Question: which of 10 crystals with the wurtzite structure has a band gap of 3.257 eV, within 0.200 eV? We calculate the band gap with WC in FLEUR, one candidate at a time. Structure relaxation was done separately, with PBE.

For each candidate we already have the mean atomic mass:

| candidate | mean atomic mass (u) |
|---|---|
| AlAs | 51 |
| WN | 99 |
| InAs | 95 |
| BeO | 13 |
| BN | 12 |
| AlP | 29 |
| ZnS | 49 |
| InSb | 118 |
| GaN | 42 |
| MgO | 20 |

Earlier results on crystals with the wurtzite structure link the two properties. Where the mean atomic mass is higher, the band gap is mostly smaller, and this guides which candidate to try. The first crystal calculated is InAs. Result: 0.000 eV. Below target. Next is GaN, with a lower mean atomic mass of 42 u. Result: 1.642 eV. Too low, so we go to a lower mean atomic mass: BeO (13 u), which gives 7.281 eV. A linear estimate puts the required mean atomic mass at about 34 u. Among the remaining crystals AlP, at 29 u, is nearest. Its result is 1.851 eV. Linear estimate from the last two results: a mean atomic mass of about 25 u. The closest remaining candidate is MgO (20 u). Result: 3.302 eV. That settles it. This crystal is the one looked for.